This search asks which pressure gives TaVN2 (P-6m2) a lattice parameter a of 2.8049 Å, within 0.0020 Å. The calculations are done with PBEsol in Quantum ESPRESSO. Runs can be done at 0, 3, 6 and 12 GPa, but not at any setting in between or beyond.

Our starting point is 0 GPa, which gives 2.8375 Å.

So far the value is too high. Since pressure usually shortens the lattice parameters, the next setting to try is 3 GPa, which gives 2.8287 Å.

A straight line through the last two runs reaches the target at about 11.1 GPa. The nearest available setting is 12 GPa, which gives 2.8043 Å.

This result is close enough, so no further runs are needed.